Calculations with PBEsol in VASP serve to find the strain along [110] under uniaxial stress that brings the transverse strain of ZrCu (CsCl type) to 0.42 %, to within 0.04 %. Calculations are available only at -1, -0.5, +0.5 and +1 %, so the answer must be chosen from these settings.

A first calculation at +1 % yields -0.42 %. Because a crystal that is stretched in one direction usually shrinks across it, a value that is too low calls for a move to +0.5 %. That setting gives -0.21 %. A linear estimate from the last two results puts the target at about -1.00 %, so the run is made at -1 %, the closest setting available, and gives 0.41 %. The target of 0.42 % is thereby reached within the tolerance, after three runs in total.

A complete list of the runs, in the order they were made, appears in the table below.

```
strain (%)  transverse strain (%)
1                           -0.42
0.5                         -0.21
-1                           0.41
```